The volume per atom of Mn2TeSe (P-6m2) as a function of strain along [0001] under uniaxial stress

At what strain along [0001] under uniaxial stress does the volume per atom of Mn2TeSe (P-6m2) reach 19.22 Å³ within 0.01 Å³? Runs with PBEsol in GPAW 26.7.0 settle this. Calculations are available only at -3.6, -2.4, -1.2 and 0 %, so the answer must be chosen from these settings.

At −2.4 %, the starting point, the result is 19.31 Å³. It is known that stretching a crystal usually gives it more volume. The present value is too high, so the search moves to −3.6 % and obtains 19.23 Å³. The result is within the tolerance, which ends the search after two runs.